Which biaxial strain in the (0001) plane puts the band gap of ScGe2SbSe5 (P3m1) at 0.25 eV, allowing 0.02 eV either way? Runs with LDA in CP2K provide the answer. Before these calculations, the structures had already been relaxed with rev-vdW-DF2. The calculations could be run only at -2.25, -1.5, -0.75 and 0 %.

We start at 0 %. The result is 0.56 eV.

The first run sat at one end of the range of settings, and its result came out too high. That leaves settings on one side only. The next run, at −0.75 %, gives 0.47 eV.

Following a straight line through the last two points leads to about −2.58 %. The nearest setting on offer is −2.25 %, and it yields 0.26 eV.

That is within the tolerance, so the search ends here.

The runs are gathered in the table that follows. Their order matches the order in which they were made.

```
strain (%)  band gap (eV)
0                    0.56
−0.75                0.47
−2.25                0.26
```